The task: find, among 13 crystals of three elements, a crystal whose minimum direct gap comes within 0.200 eV of 4.782 eV. CP2K 2026.2 computes one candidate after the other with PBEsol.

From earlier calculations, the mean nearest-neighbour distance of each candidate is known. The values are as follows.

| candidate | structure | mean nearest-neighbour distance (Å) |
|---|---|---|
| CsNbO3 | P4mm | 2.117 |
| SrAs2C | R-3m | 2.124 |
| YAsO4 | I4_1/amd | 1.818 |
| Zn5Te4Se | R3m | 2.591 |
| Al3GaO6 | R3 | 1.880 |
| B2PN | P-4m2 | 1.732 |
| Mg5ZnO6 | P-3m1 | 2.113 |
| Hf3TiO8 | C222 | 1.996 |
| Tl3AsS3 | R3m | 2.610 |
| ZrSiO4 | F-43m | 1.686 |
| SrHfO3 | P4mm | 2.203 |
| Cd2TeSe | Pmn2_1 | 2.694 |
| Mg2PI | R-3m | 2.765 |

For crystals of three elements, earlier results link the two properties in opposite directions: where the mean nearest-neighbour distance is larger, the minimum direct gap is mostly smaller. That pattern steers the search. For SrAs2C, the first candidate, the calculation returns 0.583 eV. Since the value lies below the target, we choose ZrSiO4 for its smaller mean nearest-neighbour distance, 1.686 Å. Its result is 4.960 eV. That matches the target of 4.782 eV, and the search ends after two runs.